## Finding the biaxial strain in the (001) plane that gives BaO2 (I4/mmm) the wanted maximum zone-centre phonon frequency without LO shift

At which biaxial strain in the (001) plane does the maximum zone-centre phonon frequency without LO shift of BaO2 (I4/mmm) reach 923.30 cm⁻¹, within 0.50 cm⁻¹? Calculations with PBEsol in VASP are used to find out. Runs can be performed at -2.4, -1.2, 0, +1.2 and +2.4 % and at no other settings.

The search begins at -1.2 %, which gives 916.59 cm⁻¹.

This is too low, and one run does not show which direction to take. A second run at -2.4 % gives 913.68 cm⁻¹.

The last two runs, joined by a straight line, meet the target near +1.6 %. Of the available settings, +1.2 % is closest. It gives 921.87 cm⁻¹.

The value moved toward the target without reaching it, so the search continues to +2.4 %. There the result is 923.34 cm⁻¹.

The search ends here, after four runs. The result is within the tolerance.